At which biaxial strain in the (0001) plane does the volume per atom of GaAlP2 (R3m) come to 20.001 Å³, within 0.060 Å³? I settle this with SevenNet-0 calculations in SevenNet. The protocol allows runs at -4.5, -3, -1.5 and 0 % and at no other settings.

I start at 0 %. The result is 21.294 Å³. The result so far is too high. Since stretching a crystal usually gives it more volume, I move to -3 %, which gives 20.449 Å³. Drawing a straight line through the last two runs puts the target at roughly -4.6 %. I take -4.5 %, the nearest available, and get 20.021 Å³. With this the target is met, and I close the search after three runs.

I list the complete sequence of runs below, in the order in which I performed them.

| strain (%) | volume per atom (Å³) |
|---|---|
| 0 | 21.294 |
| -3 | 20.449 |
| -4.5 | 20.021 |